Calculations with revPBE in GPAW are used to find the pressure at which InAlN2 (R3m) has a density of 5.29 g/cm³. A deviation of up to 0.01 g/cm³ is accepted. A run can be set up at 0, 1.5, 3 and 6 GPa, but not at any other setting.

Starting at 0 GPa, the calculation gives 5.24 g/cm³. The current result is too low, and pressure raises the density. The search therefore continues with 1.5 GPa, which gives 5.29 g/cm³. This is within the tolerance. The search is complete.